### Target formation energy in crystals that contain cadmium

Using PBE in Quantum ESPRESSO, the formation energy is calculated for candidates from 9 crystals that contain cadmium in turn until one lies within 0.0400 eV/atom of −0.6336 eV/atom. For each candidate, the mean atomic mass is available in advance:

| candidate | mean atomic mass (u) |
|---|---|
| MgCdC2O6 (R-3) | 25.67 |
| CdPbTe2 (P3m1) | 143.70 |
| Cd5Se2S3 (R3m) | 81.62 |
| CdAg2 (Immm) | 109.38 |
| Mg3Zn2CdS6 (P3m1) | 42.37 |
| MgCd2CuO4 (Amm2) | 47.08 |
| Zn5CdO6 (P3m1) | 44.61 |
| MgCd2TeSe2 (P3m1) | 89.11 |
| CdHg5Se6 (C2) | 132.43 |

To steer the search, the trend from earlier results for crystals that contain cadmium is used. Where the mean atomic mass is higher, the formation energy is mostly higher as well. For the first candidate, MgCd2CuO4, the formation energy comes out as −1.1960 eV/atom. The result is too low, so the next candidate has a higher mean atomic mass: Cd5Se2S3, at 81.62 u. It gives −0.6253 eV/atom. The result matches the target of −0.6336 eV/atom within the tolerance, so this crystal is the one sought.